### The biaxial strain in the (0001) plane required for a target density in Si6SnC7 (R3m)

We sought the biaxial strain in the (0001) plane at which the density of Si6SnC7 (R3m) reaches 3.896 g/cm³ within 0.010 g/cm³, using PBEsol calculations in VASP 6.6.1. Calculations are available only at the following settings: 0, +1, +2 and +3 %.

The search started at 0 % with a result of 3.968 g/cm³.

It is known that stretching a crystal usually lowers its density. As the value so far was too high, the search moved to +2 %, where the result was 3.832 g/cm³.

A linear estimate from the last two results places the target near +1.1 %. At the closest available setting, +1 %, we obtain 3.899 g/cm³.

The tolerance is thus satisfied, and the search terminates after three runs.